Which of 10 point defects in crystals that contain selenium has a substitution energy of 2.409 eV, within 0.100 eV? We calculate the substitution energy one candidate at a time with LDA in GPAW 26.7.0. Here is the distance to the site's neighbours of each candidate, as found in earlier calculations.

```
candidate	crystal structure	defect	mean distance to neighbours (Å)
PdTeSe	P3m1	Cl-doped, cell of 27 atoms	2.591
AlCuSe2	I-42d	Si-doped, cell of 32 atoms	2.441
HfSeS	–	Cl-doped, sheet, cell of 27 atoms	2.632
GaCuSe2	I-42d	Pb-doped, cell of 32 atoms	2.736
Zn4SeS3	P3m1	Cl-doped, cell of 32 atoms	2.505
ZnCdSeS	P3m1	In-doped, cell of 36 atoms	2.556
CdSe	zinc blende	P-doped, cell of 32 atoms	2.448
Mg3SeS2	P-3m1	Te-doped, cell of 24 atoms	2.759
GeSe	–	C-doped, sheet, cell of 32 atoms	1.987
W2Se3S	P3m1	As-doped, cell of 24 atoms	2.526
```

Earlier results give us a hint for point defects in crystals that contain selenium. Those whose distance to the site's neighbours is larger mostly have a substitution energy that is lower, so we pick candidates with that in mind. The search begins with Cl-doped HfSeS, which gives -1.027 eV. That is too low, so the next candidate should have a smaller distance to the site's neighbours: C-doped GeSe, with 1.987 Å. It gives 3.539 eV. Since the result is above the target, we pick a crystal with a larger distance to the site's neighbours, namely Si-doped AlCuSe2 (2.441 Å). It gives 2.428 eV. With this result within the tolerance, we have found our crystal after three runs in total.